The task is to find a strain along [001] under uniaxial stress for Zr2HfTiN4 (C2/m). At that strain along [001] under uniaxial stress, the mean nearest-neighbour distance should be 2.2248 Å, within 0.0006 Å. Calculations with PET-MAD-S 1.6 in UPET answer this. The settings at which a calculation may be performed are restricted to -1, 0, +1 and +2 %.

At 0 %, the first run yields 2.2182 Å.

So far the result was too low. It is known that stretching a crystal usually moves its atoms apart. That pointed to +2 % as the next setting. The run gave 2.2265 Å.

One result is above the target, the other below. They come from 0 % and +2 %. The next run is at +1 %, and it yields 2.2233 Å.

Between +1 % and +2 % there is no other setting. The target, 2.2248 Å, falls between their results. Neither is close enough. The best result is 2.2233 Å, from +1 %. Interpolating linearly gives an estimate of about +1.5 %.